## Finding the pressure that gives Ag2I3 (R-3c) a target density

To find the pressure at which Ag2I3 (R-3c) has a density of 6.51 g/cm³ (within 0.06 g/cm³), I ran a series of GFN1-xTB calculations in tblite. Calculations can only be run at the following settings: 0, 2, 4 and 8 GPa.

At 4 GPa, the calculation gives 6.69 g/cm³. Because pressure raises the density, and the current value is too high, the appropriate next step is 2 GPa. The run there gives 6.38 g/cm³. This concludes the search without success. The results for 2 GPa and 4 GPa lie on either side of the target of 6.51 g/cm³, and no setting exists between them, but both miss the tolerance. Closest is 2 GPa, which gives 6.38 g/cm³. Linear interpolation puts the target at approximately 2.8 GPa.